The task is to find the pressure at which ZnCdSi (P-6m2) has a lattice parameter a of 4.1061 Å. A deviation of 0.0050 Å is allowed. Each run is a calculation with PBE, done in GPAW. Calculations are available only at 0, 4, 8 and 12 GPa.

The first setting is 0 GPa. The value there is 4.2050 Å. We have a value that is too high. It is known that pressure usually shortens the lattice parameters. This points to 4 GPa as the next setting. That run gives 4.1766 Å. Draw a straight line through the last two results. It meets the target near 13.9 GPa. We run at 12 GPa, the closest setting. The result is 4.1044 Å. This is within the tolerance, so the search ends.